The search is for one of 11 crystals that contain zinc with a band gap of 3.58 eV, give or take 0.09 eV. Each candidate is calculated in turn with AM05 in Quantum ESPRESSO. The crystal structures were relaxed beforehand with PBEsol, a different method from the one used for these values.

The mean atomic mass of every candidate is already known:

| candidate | structure | mean atomic mass (u) |
|---|---|---|
| MgZn3S4 | P3m1 | 43.6 |
| Zn11Co2 | I-43m | 64.4 |
| Zn5Se4S | R3m | 67.5 |
| Zn2CdSeS2 | I-4m2 | 64.4 |
| Zn2SiSnO6 | R3 | 37.4 |
| ZnCd4Te5 | R3m | 115.3 |
| Zn2CdS3 | I-4m2 | 56.6 |
| Mg3ZnSe4 | R-3m | 56.8 |
| HfZn2 | cubic Laves | 103.1 |
| MgZnSe2 | R3m | 61.9 |
| Mg5ZnO6 | C2/m | 23.6 |

The choice is guided by a pattern seen earlier in crystals that contain zinc. Those whose mean atomic mass is higher mostly have a smaller band gap.

We start with ZnCd4Te5, which comes out at 0.70 eV.

The value lies below the target. A crystal with a lower mean atomic mass should help, so MgZn3S4 (43.6 u) is next, giving 2.30 eV.

That falls short of the target, which points to a lower mean atomic mass. The choice is Mg5ZnO6, with a mean atomic mass of 23.6 u, and it comes out at 3.62 eV.

That settles it: this crystal is the one we were after.